A search through films with (010) faces for a given ionisation energy

There are 14 films with (010) faces to choose from. We look for one with an ionisation energy of 5.28 eV, within 0.10 eV. The ionisation energy is calculated with LDA in VASP, one candidate at a time. The atomic positions and cells had already been relaxed with r2SCAN.

We start from known values. The table shows the band gap of each candidate, taken from earlier calculations.

```
candidate          crystal structure              film  band gap (eV)
NaCdSb(010)                     Pnma            11.8 Å          0.194
Ge2Sb2Te5(010)                    Cm             6.0 Å          0.668
Al4As3P(010)                      Cm             4.0 Å          2.002
MgV2O6(010)                     C2/m             6.9 Å          2.635
KCSN(010)                       Pbcm            16.4 Å          3.989
HgP4(010)                     P2_1/c            10.4 Å          0.429
Ge2BiSbTe5(010)                   Cm             6.1 Å          0.880
ZnCu2GeSe2S2(010)             Pmn2_1            13.2 Å          0.584
HfSnO4(010)                     Pnc2             9.8 Å          2.345
TiO2(010)                       Pbca            13.8 Å          2.184
Si2Ge(010)                      Imm2  11.7 Å, H-capped          0.853
AlGa2As3(010)                 Cmc2_1            10.4 Å          1.127
GaIn2Sb3(010)                   Imm2            13.5 Å          0.221
ZnSnAsP(010)                      Cc             8.1 Å          0.554
```

Earlier data on films with (010) faces help here. In these, the ionisation energy is mostly higher where the band gap is larger. This tells us which candidate to try.

We start with GaIn2Sb3(010). The result is 4.63 eV. We are below the target. Next is Si2Ge(010), with a larger band gap of 0.853 eV. Its result is 4.63 eV. Too low. We move to a larger band gap and choose AlGa2As3(010) (1.127 eV). The result is 5.23 eV. The result is close enough to the target. This crystal is the answer.